Among 9 crystals of two elements, I looked for one with a mean nearest-neighbour distance of 2.650 Å to within 0.040 Å, running PET-OMAD-S in UPET on one candidate after the other. The mean atomic mass is already known for every candidate and is listed below.

| candidate | mean atomic mass (u) |
|---|---|
| WO3 (P4/nmm) | 57.96 |
| Zn3Au (Fm-3m) | 98.28 |
| PbBr2 (rutile) | 122.34 |
| AlCu3 (Cu3Au type) | 54.41 |
| Ag2Pt (antifluorite) | 136.94 |
| TiB (Cmcm) | 29.34 |
| Ag8Au (I4/mmm) | 117.77 |
| RhO2 (rutile) | 44.97 |
| CrN (WC type) | 33.00 |

Earlier results for crystals of two elements show that those with a higher mean atomic mass mostly have a larger mean nearest-neighbour distance. That guides the choice of the next candidate.

Starting with PbBr2, the calculated mean nearest-neighbour distance is 3.003 Å. To bring the value down, the next candidate has a lower mean atomic mass: Zn3Au (98.28 u). The result is 2.669 Å. With this result inside the tolerance, the search is complete after two runs.